My goal was a density of 3.2 g/cm³ for AlP (zinc blende), within 0.1 g/cm³, by adjusting the share of Al replaced by Ga. I did the calculations in UPET at the PET-MAD-S 1.6 level. Runs are possible only at 0, 25, 50, 75 and 100 %.

At 25 %, the first result was 2.8 g/cm³. That is too low, and from one run I couldn't tell which way to go, so I tried 75 % next. It gave 3.7 g/cm³. From a linear estimate based on the last two results, the target should lie near 47 %. I ran the closest available setting, 50 %, and got 3.2 g/cm³. Close enough to the target, so I stopped here.